## Mean nearest-neighbour distance of WS2 (R3m) tuned by biaxial strain in the (0001) plane

Aim of this series: the biaxial strain in the (0001) plane giving WS2 (R3m) a mean nearest-neighbour distance of 2.4052 Å within 0.0009 Å, found from runs with PBE+D3(BJ) in the unnamed plane-wave code. Settings available for the runs: -2.25, -1.5, -0.75 and 0 %. Nothing in between could be run.

The first run, at -0.75 %, gave 2.4027 Å.

Since the value was too low and stretching a crystal usually moves its atoms apart, the setting was moved to 0 %. That run gave 2.4074 Å.

The search stopped without success. Runs at the neighbouring settings -0.75 % and 0 % fell on either side of the target, 2.4052 Å, both outside the tolerance. 0 % was the closer, with 2.4074 Å. By linear interpolation the target corresponded to about -0.35 %.